This section searches 11 point defects in crystals that contain selenium for a change in volume per atom of 2.1 % within 0.2 %, calculating one candidate after another with r2SCAN+D3(BJ) in VASP. For each candidate, the distance to the site's neighbours is available from earlier calculations. The values are these:

```
candidate,crystal structure,defect,mean distance to neighbours (Å)
ZrHf2Te2Se4,P3m1,"I-doped, cell of 36 atoms",2.970
W4Se5S3,P3m1,16.7% As,2.560
TiSnSeS3,P3m1,16.7% Bi,3.045
GaIn3TeSe3,P3m1,8.33% Si,2.420
TiSnSe3S,Pm,25% Sc,2.671
W3MoSe8,P-6m2,"Sb-doped, cell of 36 atoms",2.738
InSe,P6_3/mmc,"Sr-doped, cell of 32 atoms",2.990
NbW2MoSe8,P-6m2,12.5% Bi,2.743
BiSbTeSe2,Cm,"P-doped, cell of 30 atoms",2.689
W3MoSeS7,P3m1,4.76% Sb,2.750
W2TeSe2S,P3m1,25% P,2.381
```

Among point defects in crystals that contain selenium, a larger distance to the site's neighbours has in earlier results mostly gone with a larger change in volume per atom. The choice of candidates follows this rule.

Calculation begins with Sb-doped W3MoSe8, which gives 0.5 %.

Too low. Next: Sr-doped InSe, with a larger distance to the site's neighbours (2.990 Å). Result: 2.0 %.

This crystal is the one sought, and the search ends after two runs.